At which strain along [100] under uniaxial stress does the volume per atom of MgZnO2 (P4/mmm) reach 9.65 Å³, within 0.01 Å³? This was determined by PET-OMAD-S calculations in UPET. Results can be obtained at -1, 0, +1 and +2 %, but not at intermediate or further settings.

A first calculation at 0 % gives a value of 9.55 Å³. The result up to this point is too low. Given that stretching a crystal usually gives it more volume, the setting +1 % is taken next, and it gives 9.60 Å³.

The last two runs, joined by a straight line, point to approximately +2.0 %. At +2 %, the closest available setting, the value is 9.65 Å³. This result is close enough to the target, within the stated tolerance, and the search ends at this point.

The following table gives all runs described above, in the order in which they were made.

| strain (%) | volume per atom (Å³) |
|---|---|
| 0 | 9.55 |
| 1 | 9.60 |
| 2 | 9.65 |